Question: which of 9 films that contain arsenic has an electron affinity of 4.3 eV, within 0.1 eV? The electron affinity is calculated with PBE+D4 in CP2K, one candidate at a time. The crystal structures were relaxed beforehand with PBE.

For each candidate, the band gap from earlier calculations is as follows.

\begin{tabular}{lrrr}
\hline
candidate & crystal structure & film & band gap (eV) \\
\hline
GaCuAsBr(11-20) & R3m & 4.1 Å & 1.7 \\
InAs(110) & zinc blende & 10.9 Å & 0.6 \\
Al4InAs2P3(010) & Cm & 6.0 Å & 0.5 \\
Al4SbAsP2(010) & Cm & 8.1 Å & 1.1 \\
Al2InAs2P(100) & Imm2 & 8.2 Å & 1.3 \\
Al3AsN2(100) & – & 10 Å, As at the surface & 1.3 \\
GaCuAsCl(010) & Cc & 3.9 Å & 2.2 \\
AlGa2As3(11-20) & P3m1 & 6.1 Å & 0.4 \\
Sr4As2O(100) & I4/mmm & 4.9 Å & 0.8 \\
\hline
\end{tabular}

For films that contain arsenic, earlier results indicate that the electron affinity is mostly smaller when the band gap is larger. This is used to select candidates.

GaCuAsCl(010) is taken first. Result: 3.3 eV. This is too low, so a crystal with a smaller band gap is next: Al2InAs2P(100), with a band gap of 1.3 eV. It gives 4.1 eV. By a linear estimate, the target corresponds to a band gap of roughly 1.1 eV. Of those left, Al4SbAsP2(010), at 1.1 eV, is the closest and yields 4.3 eV. This is within the tolerance of the target, so this crystal is the one sought.